# Tuning the volume per atom of Sc4Mn7Al (P-3m1) through the strain along [11-20] under uniaxial stress

To find the strain along [11-20] under uniaxial stress at which Sc4Mn7Al (P-3m1) attains a volume per atom of 13.643 Å³, within 0.006 Å³, we performed a series of PBEsol calculations with VASP. Since runs are possible only at -3, -2, -1 and 0 %, the answer is restricted to these values.

Starting at 0 %, we obtain 13.766 Å³.

It is known that stretching a crystal usually gives it more volume. As the current result was too high, this pointed to −2 % as the next setting, and the run there gave 13.686 Å³.

From a linear estimate through the previous two runs, the target should lie at about −3.1 %. The closest setting that can be used is −3 %, and it gives 13.647 Å³.

The result is thus within the tolerance, and the search concluded after three runs in total.